The search covered 8 crystals with the half-Heusler structure, and the aim was an elastic constant C44 of 60.82 GPa, within 3.00 GPa. The elastic constant C44 was obtained for each candidate in turn with LDA in VASP. Values of the formation energy, known for each candidate from earlier work, are given in the table below.

```
candidate  formation energy (eV/atom)
AlCuRh                          -0.10
AlCuAg                           0.08
PtMoSi                           0.05
LiMgN                           -0.92
MgCdGe                          -0.13
AlCuAu                          -0.13
CaLiBi                          -0.77
HfPtGe                          -1.01
```

Previous results had indicated that, among crystals with the half-Heusler structure, a higher formation energy usually meant a lower elastic constant C44, and candidates were chosen with this in view.

Starting with CaLiBi, the calculation gave 13.03 GPa. The value lay below the target. The next candidate therefore had a lower formation energy: HfPtGe, with -1.01 eV/atom, which gave 85.90 GPa. A straight line through the last two results put the target at a formation energy of about -0.93 eV/atom. Of the candidates left, LiMgN came nearest, at -0.92 eV/atom, and it gave 73.46 GPa. After three runs, the search was brought to a close with no crystal found. The results gathered up to that point, read according to the guiding rule, placed the formation energy of the sought crystal between -0.92 eV/atom and -0.77 eV/atom. No remaining candidate had a value in that interval, and the closest result had been 73.46 GPa for LiMgN.